### A crystal with a chosen band gap among crystals that contain calcium

Which of 11 crystals that contain calcium has a band gap of 0.663 eV, within 0.100 eV? Each candidate is calculated in turn. The calculations use WC in Quantum ESPRESSO. Before these calculations, the structures had been relaxed with PBEsol. Known values of the mean atomic mass for the candidates are these.

| candidate | mean atomic mass (u) |
|---|---|
| CaMg2Sb2 (P-3m1) | 66.4 |
| BaCaMn2Bi4 (P4mm) | 140.4 |
| CaRu4Sb12 (Im-3) | 112.1 |
| CaLiAlF6 (P-31m) | 20.9 |
| BaCaHf2O6 (P4/mmm) | 63.0 |
| Ca2Ge (P6_3/mmc) | 50.9 |
| CaMoSO2 (P4/mmm) | 40.0 |
| Ca2MgZnI2N2 (Cmm2) | 56.5 |
| BaCaTi2O6 (Fm-3m) | 36.9 |
| SrCa2Zr2Nb2O12 (R-3m) | 38.3 |
| BaCaTi2O6 (P4/mmm) | 36.9 |

Earlier results cover crystals that contain calcium. In them, a smaller band gap usually accompanies a higher mean atomic mass. That trend guides which candidate comes next.

BaCaTi2O6 (P4/mmm) is calculated first. Its band gap is 1.832 eV.

The result is too high. Next comes CaMg2Sb2, with a higher mean atomic mass of 66.4 u. Its value is 0.712 eV.

The match is found. The search ends here, after two runs.